Determination of the share of Se replaced by S at which Se (Pm-3m) attains a specified volume per atom

Calculations with PBEsol+D3(BJ) in GPAW 26.7.0 are carried out at several values of the share of Se replaced by S until the volume per atom of Se (Pm-3m) lies within 0.20 Å³ of 18.61 Å³. Calculations are available at the following settings only: 0, 25, 50, 75 and 100 %.

Starting at 0 %, one obtains 20.90 Å³. At the extreme setting used first, the value was too high. This leaves only the settings on one side to be tried. The run at 25 % gives 19.69 Å³. Drawing a straight line through the two latest results gives roughly 47 %. The run is made at 50 %, the nearest available, and returns 18.48 Å³. That result lies within the tolerance, and the search is complete.

Table of runs, in order of execution:

| share replaced (%) | volume per atom (Å³) |
|---|---|
| 0 | 20.90 |
| 25 | 19.69 |
| 50 | 18.48 |